This section describes a search for the strain along [0001] under uniaxial stress that brings the band gap of Si3N4 (P6_3/m) to 3.826 eV, with a tolerance of 0.030 eV. All runs use LDA in CP2K 2026.2. Relaxed structures from PBE served as input for the calculations reported here. Runs are restricted to the settings -1.6, -0.8, 0, +0.8 and +1.6 %.

A first calculation at -1.6 % yields 4.289 eV. The first run was made at the extreme setting of the range, and the value obtained there was too high. Only settings on one side remain, so 0 % is run next. It gives 3.994 eV. From a linear estimate based on the last two results, the target is expected near +0.91 %. The closest setting that can be used is +0.8 %, where 3.818 eV is obtained. This is within the tolerance around the target of 3.826 eV, and the search is ended after three runs.